At which pressure does the lattice parameter a of Zr2Nb3C2N3 (R3m) reach 3.1845 Å, within 0.0020 Å? This is determined here through r2SCAN calculations in VASP 6.6.1. Calculations are available only at the following settings: 0, 3, 6 and 12 GPa.

The search begins at 0 GPa, which gives 3.2009 Å.
At this stage the result is too high. It is known that pressure usually shortens the lattice parameters. The search therefore moves to 6 GPa, where the value is 3.1782 Å.
On a linear estimate from the last two runs, about 4.3 GPa is required. The run at 3 GPa, closest to this, gives 3.1892 Å.
Between 3 GPa and 6 GPa, two neighbouring settings, the result passes through the target of 3.1845 Å. Neither setting, however, gives a value within the tolerance, so the search finds no match. The nearest value is 3.1892 Å, obtained with 3 GPa. Interpolating linearly gives an estimate of about 4.3 GPa for the target.